Calculations with PBEsol in VASP determine the strain along [100] under uniaxial stress at which the uniaxial stress of CuSeO4 (Cmcm) comes to 0.886 GPa, within 0.200 GPa. The available settings are limited to -1.5, -0.75, +0.75 and +1.5 %.

The search starts at -1.5 %, which gives -2.032 GPa.

So far the value was too low. The next setting, +0.75 %, lies on the side indicated by the fact that more stretching needs more tensile stress. Its result was 0.946 GPa.

This lies within the tolerance of the target, so the search ends.

Interpolating between the runs places exactly 0.886 GPa at about +0.705 %.